Adjusting biaxial strain in the (001) plane to reach a target volume per atom in Nb3Mo2CN4 (Amm2)

Target for this series: a volume per atom of 10.43 Å³ for Nb3Mo2CN4 (Amm2), within 0.02 Å³, by adjusting the biaxial strain in the (001) plane. Calculations are done with PBE in Quantum ESPRESSO. No settings other than -1.5, -0.75, 0, +0.75 and +1.5 % could be computed in this series.

At 0 %, the result was 10.66 Å³.

It is known that stretching a crystal usually gives it more volume. As the present value is too high, the search moved to −1.5 %, which gave 10.43 Å³.

This result falls within the accepted tolerance around the target of 10.43 Å³. No further setting was tested.